What share of Si replaced by Ge gives Si (diamond) a Young's modulus of 129.1 GPa, within 1.0 GPa? PBEsol calculations in the unnamed code provide the answer. Calculations are available only at 0, 25, 50 and 75 %.

Starting at 25 %, the value is 145.0 GPa. The result lies above the target, and one run cannot tell which way to move. Trying 75 % gives 129.0 GPa. The search therefore ends, since the result is within the tolerance.